At what biaxial strain in the (0001) plane does the volume per atom of C (R-3m) come to 8.00 Å³, to within 0.04 Å³? I looked for it with LDA, run in VASP. At the moment the only settings I can compute are -4.5, -3, -1.5 and 0 %.

The first run, at 0 %, gives 8.88 Å³. The current value is too high. The relevant fact here is that stretching a crystal usually gives it more volume. Following it, the next setting is −1.5 %. That run gives 8.57 Å³. The linear estimate from the last two runs is about −4.3 %. I used −4.5 %, the closest setting, and got 7.99 Å³. That result meets the target within the tolerance. No further runs are needed.